Calculations with GLLB-SC in GPAW were run to find the biaxial strain in the (001) plane that brought the band gap of YIn2N3 (C2/c) to 2.119 eV within 0.020 eV. The geometries used were taken from prior relaxations with r2SCAN. The calculations could be set up at -4.5, -3, -1.5 and 0 % and at no other settings.

The first run, at 0 %, gave 1.819 eV.

The initial setting was at one end of the range, and the result was too low. All remaining candidates lay on one side of it. The next run used −1.5 % and gave 1.979 eV.

A linear estimate from the last two results put the target at about −2.8 %. The run was made at −3 %, the closest setting, and gave 2.111 eV.

This satisfied the target value, 2.119 eV, within the tolerance. The search was stopped after three runs.